**Notes on strain along [010] under uniaxial stress and the target transverse strain of TiWO5 (Pmm2)**

Target: a transverse strain of −0.36 % for TiWO5 (Pmm2), within 0.04 %. To get there, the strain along [010] under uniaxial stress is changed and each run is calculated in UPET 0.3.1 with PET-OMAD-S. Calculations are limited to -1.6, -0.8, +0.8 and +1.6 %.

Run 1, at −0.8 %, yields 0.21 %. Current value too high. As a crystal that is stretched in one direction usually shrinks across it, +1.6 % is the setting to try now. It gives −0.35 %. Close enough to −0.36 %. Stopped after two runs.